For HgZnTe2 (R3m), a volume per atom of 32.408 Å³ is targeted, with a tolerance of 0.060 Å³. The biaxial strain in the (0001) plane is varied, and each setting is calculated with PET-OMAD-S in UPET. The search is restricted to 0, +1, +2 and +3 %, since runs are possible at these settings alone.

The first run, at 0 %, gives 31.217 Å³. The value obtained so far was too low. It is known that stretching a crystal usually gives it more volume. The next run therefore used +1 %, on the side this points to. It gave 31.610 Å³.

A linear estimate from the last two results points to about +3.0 %. The run at +3 %, the closest available setting, gives 32.436 Å³. With this result, the target of 32.408 Å³ is met within the tolerance. The search is complete.

For reference, the following table gathers the runs in their original order.

| strain (%) | volume per atom (Å³) |
|---|---|
| 0 | 31.217 |
| 1 | 31.610 |
| 3 | 32.436 |